To find which of 11 films with (110) faces reaches an electron affinity of 4.86 eV within 0.10 eV, the candidates are calculated one by one with r2SCAN in the unnamed plane-wave code. Earlier calculations give the band gap of each candidate, as listed below.

```
candidate,crystal structure,film,band gap (eV)
YTaO4(110),C2/c,14.2 Å,4.48
Ba2FeBiO6(110),Fm-3m,8.7 Å,0.99
In2AsP(110),I-42d,12.9 Å,1.15
Pb2SeS(110),P4mm,9.2 Å,1.20
SrCaTe2(110),P4/mmm,12.9 Å,2.23
CdSe(110),–,"8 Å, Se at the surface",0.37
HC2N3(110),Cmc2_1,11.6 Å,3.37
BAs(110),zinc blende,20.4 Å,0.53
BaSe(110),rock salt,9.3 Å,2.32
LaBiTe2O(110),P4/nmm,8.5 Å,0.59
SnSeS(110),Imma,8.1 Å,1.00
```

Earlier results for films with (110) faces show that those with a larger band gap mostly have a smaller electron affinity. This guides the choice among the candidates.

A first calculation for LaBiTe2O(110) yields 3.95 eV. The result is too low, so the next candidate should have a smaller band gap: CdSe(110), at 0.37 eV, which gives 4.83 eV. Since the result is close enough to the target of 4.86 eV, this is the crystal sought, found after two runs.